# Zr2HfSiO8 (C2/m): finding the strain along [100] under uniaxial stress that gives the wanted effective hole mass

The task: find the strain along [100] under uniaxial stress at which Zr2HfSiO8 (C2/m) has an effective hole mass of 2.9 mₑ, within 0.1 mₑ. We use PBEsol in SIESTA for each run. The calculations can be done at -3, -2, -1 and 0 %. No other settings are available.

The first try is at 0 %, and it gives 2.3 mₑ. The first run sat at one end of the settings, and the value was too low. There is nowhere to go but the other way. So the next run uses −1 %, which gives 2.5 mₑ.

Using a straight line through the last two runs, we expect the target near −3.0 %. The closest setting is −3 %, and it gives 2.9 mₑ. That is within the tolerance, so the search stops here.